## Screening crystals of space group I-4 for a given minimum optical phonon frequency

A minimum optical phonon frequency of 52.5 cm⁻¹, within 6.0 cm⁻¹, is sought among 13 crystals of space group I-4. Candidates are calculated one after another with PET-OMat-S in UPET 0.3.1.

Earlier calculations provide the bulk modulus of all candidates. They are collected in the table below.

| candidate | bulk modulus (GPa) |
|---|---|
| Si4GePbN8 | 203.2 |
| ScGaCu2Se4 | 59.5 |
| SiGe5N8 | 193.3 |
| GaCuHg2Te4 | 39.7 |
| VBi2AsO8 | 128.5 |
| HfZnCu2S4 | 74.4 |
| Al2GaBN4 | 215.8 |
| MnGaCu2Te4 | 47.5 |
| LiAl2AgTe4 | 34.0 |
| LiZnPO4 | 62.5 |
| HfGe5Pb4 | 39.7 |
| Ga5As4P | 63.0 |
| Na4VO4 | 34.0 |

Earlier results for crystals of space group I-4 suggest a rule. A higher bulk modulus mostly comes with a higher minimum optical phonon frequency. Candidates were chosen with this in mind.

The search starts with LiZnPO4. The result is 167.7 cm⁻¹. This lies above the target. A lower bulk modulus is needed. LiAl2AgTe4 has 34.0 GPa and gives 38.7 cm⁻¹. This falls short of the target. MnGaCu2Te4 is chosen next, since its bulk modulus of 47.5 GPa is higher. The result is 52.8 cm⁻¹. This is the crystal that was looked for. No further crystals were checked.